At which pressure does Si3N4 (P6_3/m) reach a density of 3.381 g/cm³, within 0.010 g/cm³? This is determined by calculations with MACE-MPA-0 in MACE. Calculations are available only at 0, 5, 10 and 20 GPa.

The search starts at 5 GPa, which gives 3.208 g/cm³.

Value so far: too low. Physically, pressure raises the density. The search therefore moves to 10 GPa, with the result 3.267 g/cm³.

The last two runs, joined by a straight line, give an estimate of 19.7 GPa. At 20 GPa, the nearest setting available, the result is 3.377 g/cm³.

This is within the tolerance, and the search ends.